# The uniaxial stress of Na2In2GeS6 (Cc) as a function of strain along [001] under uniaxial stress

The question taken up next concerns Na2In2GeS6 (Cc): which strain along [001] under uniaxial stress gives it a uniaxial stress of 0.32 GPa, to within 0.06 GPa? It is settled by calculations with PBEsol in GPAW. Calculations are available at -1.6, -0.8, +0.8 and +1.6 % and at no other settings.

A first calculation is made at −0.8 % and returns −0.27 GPa.
The value so far is too low. Since more stretching needs more tensile stress, the next setting is +0.8 %, which gives 0.29 GPa.
Here the result agrees with the target of 0.32 GPa to within the tolerance, and the search closes after two runs.